**Pressure required for a target lattice parameter b in Ni7IrSi8 (Cm)**

This search looks for the pressure that gives Ni7IrSi8 (Cm) a lattice parameter b of 6.6112 Å, with a tolerance of 0.0040 Å. All runs use PW91 in SIESTA. The available settings are limited to 0, 2, 4 and 6 GPa.

A first calculation at 0 GPa yields 6.6807 Å.

It is known that pressure usually shortens the lattice parameters. The value so far being too high, 2 GPa was chosen next and gave 6.6601 Å.

A straight line through the last two runs reaches the target at about 6.7 GPa. The nearest available setting, 6 GPa, gives 6.6092 Å.

This lies within the tolerance of the target, so the search ends.

The runs described above are collected below in chronological order.

<table>
<tr><th>pressure (GPa)</th><th>b (Å)</th></tr>
<tr><td>0</td><td>6.6807</td></tr>
<tr><td>2</td><td>6.6601</td></tr>
<tr><td>6</td><td>6.6092</td></tr>
</table>